We look for the share of Si replaced by Ge that gives Si3N4 (I-43d) a formation energy of −1.0930 eV/atom, to within 0.0500 eV/atom. Each run is a PET-OMAD-S+D3(BJ) calculation in UPET. Each run must use one of the listed settings. These are 0, 16.7, 66.7, 83.3 and 100 %.

We start at 0 %. The result is −1.2717 eV/atom. The first run used the setting at one end of the range. Its result was too low. Only settings on one side remain, so 66.7 % comes next. It gives −0.5880 eV/atom.

Next comes a linear estimate. The last two runs point to about 17 %. At 16.7 %, the closest setting, the result is −1.0961 eV/atom. Close enough. The target of −1.0930 eV/atom is reached, and the search ends after three runs.